The question is which strain along [001] under uniaxial stress brings the volume per atom of ZrNbO4 (P4/mmm) to 10.943 Å³, within 0.008 Å³. Each run uses PBE in the unnamed code. Runs can be made at 0, +0.8, +1.6 and +2.4 % and at no other settings.

Run one: 0 %, with 10.787 Å³.

Because stretching a crystal usually gives it more volume, a value that is too low points to +1.6 %. That setting gives 10.891 Å³.

The last two runs, joined by a straight line, point to about +2.40 %. +2.4 % is the closest available and gives 10.944 Å³.

The result lies within tolerance, and the search is complete after three runs.